We are looking among 12 point defects in crystals that contain yttrium for one with a defect formation energy of 4.56 eV, to within 0.30 eV. Each candidate is calculated separately with r2SCAN in the unnamed plane-wave code. For each candidate, the outward shift of the neighbours is known from earlier calculations and is given in the following table.

<table>
<tr><th>candidate</th><th>crystal structure</th><th>defect</th><th>mean outward shift of neighbours (Å)</th></tr>
<tr><td>YGa2N3</td><td>P3m1</td><td>Ga vacancy (site 1 of 2), cell of 23 atoms</td><td>0.29</td></tr>
<tr><td>YSc5In2N8</td><td>R3m</td><td>Sc-on-In antisite (site 2 of 2), cell of 48 atoms</td><td>-0.05</td></tr>
<tr><td>Y2BiO2</td><td>I4/mmm</td><td>O vacancy, cell of 24 atoms</td><td>0.11</td></tr>
<tr><td>Y8SbAs3Te4</td><td>R-3m</td><td>Y vacancy (next to 3 As and 3 Te), cell of 31 atoms</td><td>0.02</td></tr>
<tr><td>YGa3Pt</td><td>I-4m2</td><td>Ga vacancy (4-fold site), cell of 24 atoms</td><td>-0.59</td></tr>
<tr><td>YMg</td><td>P-6m2</td><td>Y vacancy (next to 3 Mg and 9 Y), cell of 23 atoms</td><td>-0.02</td></tr>
<tr><td>YScGaN3</td><td>P3m1</td><td>N vacancy (next to 3 Sc and 3 Y), cell of 23 atoms</td><td>0.05</td></tr>
<tr><td>YAlRu3Si</td><td>P-6m2</td><td>Al-on-Y antisite, cell of 36 atoms</td><td>-0.04</td></tr>
<tr><td>La2Lu2Y2O9</td><td>P3m1</td><td>Lu-on-Y antisite (site 1 of 2), cell of 45 atoms</td><td>-0.05</td></tr>
<tr><td>YIn5Co</td><td>P4/mmm</td><td>Co vacancy, cell of 27 atoms</td><td>-0.02</td></tr>
<tr><td>Y2Sc2InN5</td><td>C2/m</td><td>Y-on-Sc antisite, cell of 30 atoms</td><td>0.07</td></tr>
<tr><td>YN</td><td>P6_3/mmc</td><td>N vacancy, cell of 47 atoms</td><td>0.09</td></tr>
</table>

Earlier results for point defects in crystals that contain yttrium show that those with a larger outward shift of the neighbours mostly have a higher defect formation energy. We use this to guide the choice among the candidates.

The first candidate is the Lu-on-Y antisite in La2Lu2Y2O9. Its defect formation energy comes out as 0.22 eV.

Below target, so we go to the O vacancy in Y2BiO2, whose outward shift of the neighbours is larger at 0.11 Å. Result: 6.57 eV.

From the two latest results, a straight line gives an outward shift of the neighbours of roughly 0.06 Å. Among those left, the N vacancy in YScGaN3 is nearest with 0.05 Å, and its result is 4.63 eV.

That meets the target of 4.56 eV within the tolerance, and the search stops here.